### Which biaxial strain in the (10-10) plane gives Ti3TaAl2C2 (P3m1) the wanted density

The task for Ti3TaAl2C2 (P3m1) is to find the biaxial strain in the (10-10) plane that brings its density to 5.954 g/cm³, within 0.010 g/cm³, using r2SCAN calculations in VASP. Runs can be done at -0.75, 0, +0.75 and +1.5 % only.

First run at 0 %: 5.991 g/cm³.

With the value too high and the fact that stretching a crystal usually lowers its density, +0.75 % is the next setting to run. It yields 5.922 g/cm³. Between the neighbouring settings 0 % and +0.75 % the result passes 5.954 g/cm³, but neither run lands within tolerance. Best available is +0.75 % (5.922 g/cm³). Interpolating linearly gives about +0.40 %.